I looked for a crystal among 8 crystals of space group P-4m2 that contain platinum with an elastic constant C33 of 258.69 GPa, within 2.00 GPa, calculating the elastic constant C33 for one candidate at a time with SevenNet-l3i5 in SevenNet.

For reference, the candidates and their mean nearest-neighbour distance, known from earlier calculations, are:

```
candidate,mean nearest-neighbour distance (Å)
CoNi3PdPt3,2.56
MnCoPd3Pt3,2.75
FeCoNi3Pt3,2.56
MnCoNi3Pt3,2.58
Fe3Pd3Pt2,2.67
Fe3Ni3Pt2,2.58
NiPt2IrGe2,2.46
MnFeNi3Pt3,2.56
```

In earlier results for crystals of space group P-4m2 that contain platinum, the ones whose mean nearest-neighbour distance is larger mostly have an elastic constant C33 that is lower. This trend, which I apply only within crystals of space group P-4m2 that contain platinum, guided the choice.

The elastic constant C33 of Fe3Pd3Pt2, the first candidate, is 160.18 GPa. The value is below the target. Moving to a smaller mean nearest-neighbour distance, I calculated CoNi3PdPt3, whose mean nearest-neighbour distance is 2.56 Å, and found 295.43 GPa. Because this is too high, I picked MnCoNi3Pt3 next, with a larger mean nearest-neighbour distance (2.58 Å). The calculation yields 259.95 GPa. That is within the tolerance of the target, and I stopped the search at this crystal.